### Thickness of a film with (11-20) faces as a route to a target electron affinity in Zn2TeSe (P3m1)

The thickness of a film with (11-20) faces is varied until the electron affinity of Zn2TeSe (P3m1) comes to 3.428 eV, within 0.020 eV. The runs use PBE in GPAW. The structures were relaxed with a different method, PBEsol, before these calculations. The available settings are 4.1, 6.2, 8.3 and 10.3 Å, and no others can be run.

The first run, at 8.3 Å, gives 3.498 eV. Too high so far. To learn the direction, a second run is made at 10.3 Å, giving 3.625 eV. The last step went the wrong way. The next run is on the other side, at 6.2 Å, and gives 3.441 eV. This result is close enough to the target, so no further run is needed.